## Searching crystals of the CsCl type for a target elastic constant C12

The aim is to find, among 8 crystals of the CsCl type, one whose elastic constant C12 is 285.4 GPa to within 3.0 GPa. Each candidate is calculated in turn with HSE06, using the unnamed code.

Earlier calculations give the mean nearest-neighbour distance of each candidate, listed below.

| candidate | mean nearest-neighbour distance (Å) |
|---|---|
| GaPd | 2.67 |
| AlPd | 2.64 |
| CdPd | 2.82 |
| AlFe | 2.46 |
| CuPd | 2.60 |
| VMo | 2.63 |
| FeSn | 2.66 |
| ScCo | 2.68 |

Among crystals of the CsCl type, a larger mean nearest-neighbour distance has mostly gone with a lower elastic constant C12 in earlier results. We use that to guide the choice.

To start, we calculate ScCo and get 65.8 GPa. Below the target. AlFe has a smaller mean nearest-neighbour distance, 2.46 Å, and gives 286.9 GPa. So this is the one, and no further candidates need checking.